The question is which of 11 films that contain indium has a density of states near the Fermi level of 0.780 states/eV per atom, within 0.020 states/eV per atom. I calculate the density of states near the Fermi level with PBEsol in Quantum ESPRESSO 7.5, one candidate at a time.

Earlier calculations give the mean nearest-neighbour distance for each candidate, listed below.

| candidate | crystal structure | film | mean nearest-neighbour distance (Å) |
|---|---|---|---|
| InAgSe2(100) | P4/nmm | 3.9 Å | 2.541 |
| BaIn4(100) | I4/mmm | 4.9 Å | 3.108 |
| La2InNi2(100) | P4/mbm | 3.8 Å | 2.498 |
| InPt4Sb(010) | C2/m | 4.0 Å | 2.547 |
| Ti2InN3(10-10) | P-3m1 | 8.0 Å | 1.930 |
| BaAl2In2(010) | Imm2 | 9.5 Å | 2.915 |
| AlIn2Sb2N(100) | I-4m2 | 4.1 Å | 2.355 |
| Li3In2(10-11) | R-3m | 7.8 Å | 2.872 |
| Y2In(10-10) | P6_3/mmc | 4.6 Å | 3.093 |
| LaIn3(111) | Cu3Au type | 5.4 Å | 3.038 |
| Li2InPd(110) | F-43m | 4.5 Å | 2.641 |

For films that contain indium, earlier results show the mean nearest-neighbour distance and the density of states near the Fermi level mostly rising together. I use this to pick the next candidate. The first candidate is InAgSe2(100), with a density of states near the Fermi level of 0.210 states/eV per atom. Since the result lies below the target, I pick BaIn4(100), whose mean nearest-neighbour distance is larger at 3.108 Å. It gives 0.786 states/eV per atom. This meets the target 0.780 states/eV per atom within the tolerance, and the search ends with this crystal.